LiZnAuSn (F-43m): choosing the pressure to reach a given density

This section determines the pressure at which LiZnAuSn (F-43m) has a density of 10.09 g/cm³, to within 0.03 g/cm³, using PET-OMAD-S calculations in UPET. I could run the calculations only at the following settings: 0, 1.5, 3, 4.5 and 6 GPa.

My first calculation was made at 0 GPa and gave 9.43 g/cm³.

It is known that pressure raises the density. Because the current value was too low, this pointed to 1.5 GPa as the next setting, and the run there gave 9.62 g/cm³.

The direction was correct, the distance not. At 3 GPa, further along, the result was 9.80 g/cm³.

From a straight line through the previous two runs, I estimated about 5.4 GPa. The nearest setting available was 6 GPa, where the value came out as 10.11 g/cm³.

With this value inside the tolerance, I ended the search, having made four runs.

The complete sequence of runs is given below.

| pressure (GPa) | density (g/cm³) |
|---|---|
| 0 | 9.43 |
| 1.5 | 9.62 |
| 3 | 9.80 |
| 6 | 10.11 |